### Finding the strain along [11-20] under uniaxial stress that gives W3MoSe6S2 (P3m1) a target density

Using UPET 0.3.1 at the PET-OMat-S+D3(BJ) level, we search for the strain along [11-20] under uniaxial stress that brings the density of W3MoSe6S2 (P3m1) to 8.594 g/cm³ within 0.010 g/cm³. The accessible settings are limited to -2.4, -1.2, 0, +1.2 and +2.4 %.

We start at 0 % and obtain 8.494 g/cm³. At this stage the result is too low. It is known that stretching a crystal usually lowers its density. The search therefore moves to -1.2 %, which yields 8.555 g/cm³. A straight line through the last two runs reaches the target near -2.0 %. The nearest available setting, -2.4 %, gives 8.620 g/cm³. Although the target of 8.594 g/cm³ falls between the results for -2.4 % and -1.2 %, neither neighbouring setting is within the tolerance. The nearest result, 8.620 g/cm³, comes from -2.4 %. Interpolating linearly gives an estimate of about -1.9 %.